Candidates are calculated one after another until one has a degree of spin polarisation near the Fermi level of 48.28 %, within 3.00 %. The pool holds 12 crystals that contain iron. The method is LAK in VASP. Earlier calculations give the volume per atom of each candidate. The table lists these values.

| candidate | structure | volume per atom (Å³) |
|---|---|---|
| Ba2TaFeO6 | P4/mmm | 13.84 |
| Fe2NiSn | F-43m | 14.21 |
| Fe3Ni2Pt | P4/mmm | 12.83 |
| FeO | rock salt | 9.98 |
| Fe2RuSn | F-43m | 15.15 |
| FePd3 | Cu3Au type | 15.48 |
| Fe2IrSn | F-43m | 15.20 |
| Fe3Co2Pt | P4/mmm | 12.92 |
| FePt3 | Cu3Au type | 15.34 |
| FeNi2Pt | C2/m | 13.00 |
| Sr2FeSnO6 | Fm-3m | 12.65 |
| Sr2HfFeO6 | Fm-3m | 12.35 |

Earlier results for crystals that contain iron show a trend. Those with a larger volume per atom mostly have a lower degree of spin polarisation near the Fermi level. This guides the choice of candidate. First, Fe2IrSn is calculated. It gives 45.03 %. This is below the target. The next candidate should have a smaller volume per atom. The choice is Fe2RuSn (15.15 Å³), which gives 39.83 %. The step to Fe2RuSn went the wrong way. The rule of thumb does not always hold. The volume per atom is one factor among others. A result that is too low calls for a smaller volume per atom. The candidate Fe2NiSn has 14.21 Å³. It yields 23.10 %. The calculation for Fe2NiSn did not bring the target closer. Clearly the volume per atom does not decide alone. The search continues. A result that is too low calls for a smaller volume per atom. The candidate Sr2FeSnO6 has 12.65 Å³. It yields 99.35 %. The linear estimate from the last two results is a volume per atom of roughly 13.69 Å³. Ba2TaFeO6, with 13.84 Å³, is the closest of those left, and its result is 45.77 %. This crystal is the one that was looked for.